# Locating a given density among crystals that contain mercury

This record addresses the following question: which of 11 crystals that contain mercury has a density of 7.2 g/cm³, within 0.2 g/cm³? The density is calculated for one candidate at a time with revPBE in SIESTA.

The following table gives the known mean atomic mass for all candidates.

```
candidate,structure,mean atomic mass (u)
Na2Hg,I4/mcm,82.19
YHg,CsCl type,144.75
HgS,rock salt,116.33
BeCd2HgS4,Pm,70.33
K4HgAs2,R-3m,72.40
CsHg4As3,P4/mmm,145.00
CdHgSeS,R3m,106.01
LaHg,CsCl type,169.75
ZnHgS2,P3m1,82.52
Li3Hg,Fm-3m,55.35
HgCdSe2,P-4m2,117.74
```

For crystals that contain mercury, earlier results indicate that mean atomic mass and density mostly rise together. Candidates with a higher mean atomic mass are therefore expected to have a higher density. The search starts with HgS, which gives 9.0 g/cm³. As the result exceeds the target, the next candidate should have a lower mean atomic mass. ZnHgS2, with 82.52 u, yields 5.6 g/cm³. The straight line through the two most recent results reaches the target at a mean atomic mass of about 98.43 u. CdHgSeS, whose mean atomic mass of 106.01 u is nearest, yields 6.2 g/cm³. The search closes here without a result. According to the results collected and the rule used to guide the search, a crystal meeting the aim would have a mean atomic mass from 106.01 u to 116.33 u, and no untried candidate lies in this range. The closest approach, 6.2 g/cm³, belongs to CdHgSeS.